Which of 11 crystals with the zinc-blende structure has a maximum zone-centre phonon frequency without LO shift of 418.97 cm⁻¹, within 20.00 cm⁻¹? The maximum zone-centre phonon frequency without LO shift is computed one candidate at a time with PW91 in VASP. Earlier calculations give the volume per atom of each candidate:

| candidate | volume per atom (Å³) |
|---|---|
| TaN | 13.5 |
| InSb | 36.4 |
| GaSb | 30.0 |
| GaN | 11.8 |
| SiC | 10.5 |
| AlSb | 30.2 |
| CdTe | 36.3 |
| ZrN | 15.4 |
| GaP | 20.8 |
| AlN | 10.6 |
| VN | 10.9 |

The choice uses a trend from earlier results for crystals with the zinc-blende structure: where the volume per atom is larger, the maximum zone-centre phonon frequency without LO shift is mostly lower. The first candidate is AlN, with a maximum zone-centre phonon frequency without LO shift of 638.32 cm⁻¹. Too high. A larger volume per atom should help, so ZrN (15.4 Å³) comes next and yields 463.93 cm⁻¹. Since the value is too high, the next candidate is GaP, whose volume per atom is larger (20.8 Å³). Result: 344.11 cm⁻¹. Short answer: no hit. If the results so far and the search rule hold, the wanted crystal should have its volume per atom between 15.4 Å³ and 20.8 Å³, and the untried candidates all lie outside that range. Closest result: ZrN with 463.93 cm⁻¹.